Among 14 crystals that contain manganese, a crystal with a Fermi velocity of 5.8 ×10⁵ m/s, within 0.2 ×10⁵ m/s, is sought. The candidates are calculated individually with optB86b-vdW in VASP. Known values of mean atomic mass for the candidates are listed in the following table.

```
candidate     structure  mean atomic mass (u)
MnPt          CsCl type                   125
MnCo            WC type                    57
Mn3Al            I4/mmm                    48
MnPd          CsCl type                    81
MnGaPd2         Heusler                    84
MnPdSb     half-Heusler                    94
MnNi2Si         Heusler                    50
MgMnBi     half-Heusler                    96
MnCuSb     half-Heusler                    80
MnFe          CsCl type                    55
MnPtSb     half-Heusler                   124
MnAu2            I4/mmm                   150
Mn2Co              Fmmm                    56
MnCo          CsCl type                    57
```

For crystals that contain manganese, previous results indicate that the Fermi velocity is mostly higher where the mean atomic mass is higher. The choice of candidates is guided accordingly.

The first result, for Mn3Al, is 2.5 ×10⁵ m/s.

The value lies below the target. Moving to a higher mean atomic mass, the next choice is MgMnBi (mean atomic mass: 96 u), with the result 2.4 ×10⁵ m/s.

MgMnBi does not follow the expected trend: its result lies further from the target. This shows that mean atomic mass is not all that counts. The search continues. Being too low, the last result points to a higher mean atomic mass. MnAu2, with 150 u, is calculated next and gives 7.8 ×10⁵ m/s.

The straight line through the two most recent results reaches the target near a mean atomic mass of 130 u. MnPt, with 125 u, is the closest candidate left. Its result is 5.8 ×10⁵ m/s.

With this result inside the tolerance, the crystal is identified and the search stops.